**The density of CdPbS2 (P3m1) as a function of pressure**

To establish the pressure that gives CdPbS2 (P3m1) a density of 5.55 g/cm³, within 0.02 g/cm³, a series of r2SCAN calculations is run in VASP. Calculations are available only at 0, 1, 2, 3 and 4 GPa.

The search begins at 0 GPa, where the result is 5.32 g/cm³.

The value obtained so far is too low. Since pressure raises the density, the next setting is 2 GPa, which gives 5.56 g/cm³. This satisfies the tolerance. The search therefore ends, having required two runs in total.